Selecting from crystals that contain cerium a crystal of given maximum zone-centre phonon frequency without LO shift

There are 15 crystals that contain cerium to choose from, and the aim is a maximum zone-centre phonon frequency without LO shift of 419.7 cm⁻¹, within 20.0 cm⁻¹. Each candidate's maximum zone-centre phonon frequency without LO shift is computed separately at the PBEsol level in VASP. Earlier calculations give the bulk modulus of each candidate, as listed in the table below.

```json
[
  {"candidate": "Ce2SnO6 (P-3m1)", "bulk modulus (GPa)": 193.0},
  {"candidate": "CeO (rock salt)", "bulk modulus (GPa)": 167.7},
  {"candidate": "CePdSn (half-Heusler)", "bulk modulus (GPa)": 94.8},
  {"candidate": "Ce2ZrSe6 (P-3m1)", "bulk modulus (GPa)": 72.0},
  {"candidate": "LaCeO3 (P3m1)", "bulk modulus (GPa)": 125.9},
  {"candidate": "Ce2ZrS6 (P-3m1)", "bulk modulus (GPa)": 90.5},
  {"candidate": "NaCeTi2O6 (Fm-3m)", "bulk modulus (GPa)": 196.0},
  {"candidate": "CePt (CsCl type)", "bulk modulus (GPa)": 110.1},
  {"candidate": "CeIrAs (P6_3/mmc)", "bulk modulus (GPa)": 140.2},
  {"candidate": "RbCeSeO (Pmm2)", "bulk modulus (GPa)": 28.9},
  {"candidate": "CeIr3B (Pm-3m)", "bulk modulus (GPa)": 241.3},
  {"candidate": "CeO2 (fluorite)", "bulk modulus (GPa)": 193.0},
  {"candidate": "Ce2TiO6 (P-3m1)", "bulk modulus (GPa)": 201.6},
  {"candidate": "CeS (rock salt)", "bulk modulus (GPa)": 100.3},
  {"candidate": "Ba2CeRuO6 (Fm-3m)", "bulk modulus (GPa)": 154.0}
]
```

Earlier results for crystals that contain cerium show that those with a higher bulk modulus mostly have a higher maximum zone-centre phonon frequency without LO shift, and this guides the choice of candidate. First in line is CeIrAs, with a calculated maximum zone-centre phonon frequency without LO shift of 241.0 cm⁻¹. Being too low, the result points towards a higher bulk modulus. The choice falls on CeO2 (193.0 GPa), which gives 435.1 cm⁻¹. This crystal therefore meets the requirement, and the search is complete.